Which of 12 crystals of two elements attains a band gap of 6.84 eV, within a tolerance of 0.30 eV? Candidates are calculated in turn, at the G0W0@PBE level in VASP. Before these calculations, the structures were relaxed using PBEsol. Each candidate's mean atomic mass is known from the outset and appears in the table that follows.

| candidate | structure | mean atomic mass (u) |
|---|---|---|
| LiBr | rock salt | 43 |
| SiGe | Ama2 | 50 |
| Al2O3 | C2/c | 20 |
| PbSe | zinc blende | 143 |
| TlCl | Cmcm | 120 |
| ZrO2 | fluorite | 41 |
| GeC | zinc blende | 42 |
| MgS | wurtzite | 28 |
| LiF | rock salt | 13 |
| BaCl2 | P-62m | 69 |
| Na2S | antifluorite | 26 |
| ScN | P6_3/mmc | 29 |

Earlier results for crystals of two elements show that those with a higher mean atomic mass mostly have a smaller band gap, and this guides the choice of candidate. For PbSe, the first crystal calculated, the band gap is 0.95 eV. As the result falls short of the target, the next candidate should have a lower mean atomic mass. BaCl2, with 69 u, yields 6.74 eV. The result agrees with the target of 6.84 eV to within the tolerance, so this crystal is the one required.